**AlGaPN (Cm): determination of the thickness of a film with (010) faces required for a specified ionisation energy**

This memo sets out a search for the thickness of a film with (010) faces giving AlGaPN (Cm) an ionisation energy of 5.32 eV within 0.03 eV, using HSE06@PBE calculations in GPAW 26.7.0. Relaxed structures from PBEsol served as the starting point for these calculations. Calculations can only be run at the following settings: 3.5, 5.2, 7 and 8.7 Å.

At 3.5 Å the result is 6.43 eV.

Because the first setting was at the edge of the range and its value was too high, the remaining settings all lie in one direction. 5.2 Å follows and returns 5.62 eV.

The step helped but did not go far enough. The next run, at 8.7 Å, gives 5.26 eV.

With the target bracketed by 5.2 Å and 8.7 Å, the next run was made at 7 Å: 5.34 eV.

The result is within tolerance of the target of 5.32 eV, and the search closes here.